### Finding the pressure that gives H3CF (P2_1/c) the wanted density

To find the pressure that gives H3CF (P2_1/c) a density of 1.30 g/cm³ (within 0.01 g/cm³), I ran VASP 6.6.1 with HSE06+D3 at several settings. The calculations can only be done at 0, 0.5, 1 and 1.5 GPa, so those are the values to pick from.

I started at 0 GPa. That gave 1.24 g/cm³. The value so far is too low. We know that pressure raises the density. So I tried 0.5 GPa next. It gives 1.31 g/cm³. This lies within the tolerance of the target. The search took two runs.